The aim was to find which of 16 crystals of space group Fm-3m that contain fluorine had a minimum direct gap of 9.87 eV, within 0.20 eV. The minimum direct gap was calculated for one candidate at a time with HSE06@PBE in GPAW 26.7.0. These calculations used structures relaxed previously with r2SCAN.

The table below lists the known mean atomic mass of each candidate.

```
candidate  mean atomic mass (u)
Cs2NaYF6                  49.17
K2SnF6                    34.54
K2AgSbF6                  42.18
K3InF6                    34.61
Cs2SiF6                   45.32
Cs2ZrF6                   52.34
Cs2PbF6                   65.22
NaPF6                     20.99
Cs2GeF6                   50.27
Cs2PdF6                   54.03
K2NaAlF6                  24.22
Cs2RbBiF6                 67.43
CsTlF3                    78.86
Rb2KInF6                  43.88
Rb2SiF6                   34.78
Tl2SnF6                   71.27
```

The candidates were ordered using earlier results for crystals of space group Fm-3m that contain fluorine: in those, a higher mean atomic mass mostly meant a smaller minimum direct gap. The first candidate was Cs2SiF6, with a minimum direct gap of 9.41 eV. Being too low, the result pointed to a lower mean atomic mass. K2AgSbF6 (42.18 u) was calculated next and gave 4.25 eV. With K2AgSbF6, the result moved away from the target despite its mean atomic mass. The rule of thumb did not hold here, and the search went on. Since the value fell short of the target, NaPF6, with its lower mean atomic mass of 20.99 u, was taken next, giving 9.81 eV. The crystal sought had been found, after three runs.